For WSiGe (I4mm), the biaxial strain in the (001) plane giving a strain normal to the plane of 0.97 % within 0.09 % is located with PBE calculations in GPAW 26.7.0. The accessible settings are limited to -2, -1, +1 and +2 %.

The first run, at -1 %, gives 0.45 %.

The value so far is too low. Since a crystal that is stretched in a plane usually gets thinner across it, the next setting is -2 %, which gives 0.98 %. The result matches the target of 0.97 % within tolerance, and no further runs are needed.